Choosing the strain along [001] under uniaxial stress that gives Al2Cu (I4/mcm) a target mean nearest-neighbour distance

The task in this exercise is to find the strain along [001] under uniaxial stress that brings the mean nearest-neighbour distance of Al2Cu (I4/mcm) to 2.4960 Å, to within 0.0010 Å, using PBEsol as implemented in the unnamed code. Calculations are available only at the following settings: -1.2, 0, +1.2 and +2.4 %.

To start, we try +2.4 %, which gives 2.5220 Å.

Physics tells us that stretching a crystal usually moves its atoms apart. With the current value too high, the search moves to 0 %, which gives 2.5060 Å.

From a linear estimate based on the last two results, the target lies near -1.5 %. At -1.2 %, the closest setting, the result is 2.4967 Å.

We have reached the target of 2.4960 Å within the tolerance, so we stop.